The question was at which biaxial strain in the (100) plane the volume per atom of CaCuO2 (P4/mmm) reaches 11.64 Å³, within 0.02 Å³. It was answered by calculations with PBEsol in the unnamed code. Only -1, 0, +1 and +2 % are available as settings for these runs.

A first run was made at +2 % and gave 11.79 Å³.

The run so far gave a value that is too high, and stretching a crystal usually gives it more volume. This points towards +1 %, which was run next and gave 11.63 Å³.

The target of 11.64 Å³ is met within the tolerance, so no further runs were needed.

Exactly 11.64 Å³ would be obtained at about +1.06 %, as estimated by interpolation between the runs.